Search among films that contain lithium for a given ionisation energy

Calculations with PBE+D3(BJ) in CP2K 2026.2 were made for one candidate after another, to find among 8 films that contain lithium one with an ionisation energy of 6.651 eV within 0.100 eV. Structural relaxation had been carried out earlier with a different method, PBEsol. Values of the band gap, taken from earlier calculations, were available for all candidates and are listed below.

```json
[
  {"candidate": "Sr2Li2TeC(100)", "crystal structure": "Pmn2_1", "film": "8.2 Å", "band gap (eV)": 0.302},
  {"candidate": "LiAgTe(110)", "crystal structure": "half-Heusler", "film": "4.6 Å", "band gap (eV)": 1.484},
  {"candidate": "LiZnN(110)", "crystal structure": "half-Heusler", "film": "8.6 Å", "band gap (eV)": 0.652},
  {"candidate": "NaLiCl2(11-20)", "crystal structure": "R-3m", "film": "7.5 Å", "band gap (eV)": 4.754},
  {"candidate": "LiAgF4(001)", "crystal structure": "P2_1/c", "film": "12.1 Å", "band gap (eV)": 0.684},
  {"candidate": "LiGaS2(100)", "crystal structure": "Pna2_1", "film": "16.4 Å", "band gap (eV)": 2.434},
  {"candidate": "Li2SnN2(10-11)", "crystal structure": "P-3m1", "film": "10.0 Å", "band gap (eV)": 0.780},
  {"candidate": "Na3LiAgBr2Cl3(100)", "crystal structure": "Imm2", "film": "7.9 Å", "band gap (eV)": 2.387}
]
```

For films that contain lithium, earlier results showed that the ionisation energy was mostly higher where the band gap was larger. The search made use of this. The first candidate, Li2SnN2(10-11), gave an ionisation energy of 3.130 eV. Since the value was below the target, the search moved to a larger band gap with LiGaS2(100), at 2.434 eV, which gave 6.090 eV. The value lay below the target. NaLiCl2(11-20), with a larger band gap of 4.754 eV, was calculated next and gave 6.604 eV. The result matched the target of 6.651 eV within the tolerance, so this crystal was the one sought.